## Searching among crystals that contain tungsten for a set value of maximum zone-centre phonon frequency without LO shift

Among 12 crystals that contain tungsten, which one has a maximum zone-centre phonon frequency without LO shift of 576 cm⁻¹? The tolerance is 20 cm⁻¹. Candidates are calculated one after another with MACE-MPA-0 in MACE.

The table below gives the volume per atom of each candidate, taken from earlier calculations.

| candidate | structure | volume per atom (Å³) |
|---|---|---|
| W3MoO12 | Pmm2 | 14.5 |
| W2MoSi6 | C222 | 13.4 |
| CrWN | P4/nmm | 10.9 |
| W4N3 | I4/mmm | 11.0 |
| NbAlWC | P6_3mc | 13.8 |
| W4MoC5 | Cm | 10.2 |
| VWSn2S8 | C2/m | 22.0 |
| Ta2WMoP4 | Pmm2 | 14.8 |
| Ta2NbW3 | Cmm2 | 17.2 |
| VW2Si5Ge | Cm | 13.5 |
| WO3 | ReO3 type | 14.4 |
| MnW3 | Pm-3n | 14.8 |

The choice of candidates follows a trend seen in earlier results for crystals that contain tungsten. In these, a larger volume per atom usually comes with a lower maximum zone-centre phonon frequency without LO shift.

1. We start with VWSn2S8. The calculation gives 317 cm⁻¹.
2. The target is higher than this result. A candidate with a smaller volume per atom is therefore chosen. Ta2NbW3, at 17.2 Å³, gives 189 cm⁻¹.
3. The result for Ta2NbW3 runs against the rule. Clearly volume per atom is not the only factor. As the result falls short of the target, the next candidate has a smaller volume per atom. This is W4N3, at 11.0 Å³, which gives 561 cm⁻¹.

The tolerance is met by this crystal. The search took three runs in total.